The target for TaCu (R-3m) is a Fermi velocity of 5.05 ×10⁵ m/s, within 0.02 ×10⁵ m/s. The setting to find is the biaxial strain in the (0001) plane, and WC calculations in Elk are used for it. The crystal structures were relaxed beforehand with PBEsol. Keep in mind that runs are restricted to 0, +0.75, +1.5 and +2.25 %.

At 0 %, the result is 5.40 ×10⁵ m/s. Too high on the first run, at the edge of the range. Only one direction is left to search. With +0.75 %, the result is 5.29 ×10⁵ m/s.

Drawing a straight line through the last two results gives roughly +2.39 %. The nearest setting we can use is +2.25 %, and it gives 5.04 ×10⁵ m/s. That matches 5.05 ×10⁵ m/s within the tolerance, so no more runs are needed.